We look for the strain along [0001] under uniaxial stress that brings the volume per atom of ZnCO3 (R-3c) to 9.28 Å³, with a tolerance of 0.01 Å³, using PET-MAD-S 1.6 calculations in UPET 0.3.1. The set of available settings is limited to -3.6, -2.4, -1.2 and 0 %.

A first run at 0 % yields 9.34 Å³.
At this stage the value is too high. We know that stretching a crystal usually gives it more volume, so we move to -1.2 % and obtain 9.28 Å³.
This result is close enough to the target, so no further runs are needed.